## Tuning the lattice parameter a of TiPtTeSe3 (single layer) through the share of Se replaced by S

Using UPET with PET-MAD-S 1.6, runs at several settings were made to find the share of Se replaced by S at which the lattice parameter a of TiPtTeSe3 (single layer) is 3.5358 Å, within 0.0070 Å. Only the settings 0, 33.3, 66.7 and 100 % were available for the runs.

A first run was made at 0 % and gave 3.6756 Å. Run one used an end setting and came out too high. That leaves settings on one side only. Next is 33.3 %, which gives 3.6221 Å. From a linear estimate based on the last two runs, the target should be reached at about 87 %. Running at the nearest available setting, 100 %, gives 3.5393 Å. Since this result lies within the tolerance, the search was complete after three runs.

The table below lists all of the runs described above, in the order in which they were carried out.

| share replaced (%) | a (Å) |
|---|---|
| 0 | 3.6756 |
| 33.3 | 3.6221 |
| 100 | 3.5393 |